The question is which of 9 crystals of space group P4/mmm that contain gold has a density of states near the Fermi level of 0.753 states/eV per atom, within 0.030 states/eV per atom. I answer it by calculating the candidates one after another with PBE in SIESTA. I did not relax the structures in this step. They come from an earlier relaxation with PBEsol.

For every candidate I already have the mean atomic mass, given in this table.

| candidate | mean atomic mass (u) |
|---|---|
| Mn2AuIr | 125 |
| TiCu2Au | 93 |
| V2CrAu | 88 |
| TiAg2Au | 115 |
| BaMnAu2 | 147 |
| V2CoAu | 89 |
| LaMnAu2 | 147 |
| CuAu | 130 |
| V2FeAu | 89 |

Among crystals of space group P4/mmm that contain gold, earlier results show that a higher mean atomic mass mostly goes with a lower density of states near the Fermi level. I let this guide which candidate to try.

First I calculated V2CoAu, and the density of states near the Fermi level is 1.396 states/eV per atom.

Since the result is too high, I moved to CuAu, whose mean atomic mass is higher at 130 u. The result is 0.281 states/eV per atom.

A straight line through the last two results puts the target at a mean atomic mass of about 113 u. Of the remaining candidates, TiAg2Au comes nearest (115 u), and it gives 0.666 states/eV per atom.

Since the result is too low, I moved to TiCu2Au, whose mean atomic mass is lower at 93 u. The result is 0.773 states/eV per atom.

With 0.773 states/eV per atom for TiCu2Au, the target of 0.753 states/eV per atom is met. In all I made four runs.